Our goal is an electron affinity of 4.09 eV, within 0.05 eV, and the candidates are 13 films that contain phosphorus. Each is calculated separately with HSE06@PBE using GPAW 26.7.0. Before these calculations, the crystal structures had been relaxed with a different method, namely PBE.

The table below lists, for each candidate, the band gap obtained in earlier calculations.

```
candidate          crystal structure                     film  band gap (eV)
GaInAsP(010)                  Pmc2_1                   14.3 Å          1.304
Al5As2P3(100)                   Imm2                    4.0 Å          2.907
Al4GaP5(100)                     I-4                    8.7 Å          1.312
Mg2PCl(11-20)                   P3m1                    9.9 Å          2.281
Al2GaAs2P(010)                    Cm                    4.0 Å          2.716
Al2Ga4Sb4AsP(010)                  –    9 Å, P at the surface          1.252
Ga3In2P5(010)                     Cm                    8.0 Å          2.023
Al4GaAs2P3(100)                 Imm2                    4.0 Å          2.818
Ga3AsP2(010)                    Imm2                   11.8 Å          1.655
Li5Zn7In2P7(110)                   –  14 Å, In at the surface          1.381
Al2GaIn2P5(010)                   Cm                    8.0 Å          2.138
Al5GaAs4P2(010)                   Cm                   12.0 Å          1.726
AlGaTlP3(010)                   Imm2                    6.0 Å          0.975
```

In earlier results for films that contain phosphorus, a larger band gap has mostly been accompanied by a smaller electron affinity. We use this trend to decide which of the candidates to examine.

For the first candidate, Li5Zn7In2P7(110), the electron affinity is found to be 2.86 eV. Because the last value is too low, the next candidate should have a smaller band gap. AlGaTlP3(010), at 0.975 eV, is chosen and yields 4.57 eV. From the last two points, a straight line reaches the target at a band gap of about 1.089 eV. We therefore calculate Al2Ga4Sb4AsP(010), whose band gap of 1.252 eV is closest, and obtain 3.75 eV. The results gathered so far, read alongside the rule that steered the search, point to a band gap somewhere between 0.975 eV and 1.252 eV for the crystal we are looking for. None of the remaining candidates lies in that range, so the search stops here. Of all the crystals computed, Al2Ga4Sb4AsP(010) came nearest, at 3.75 eV.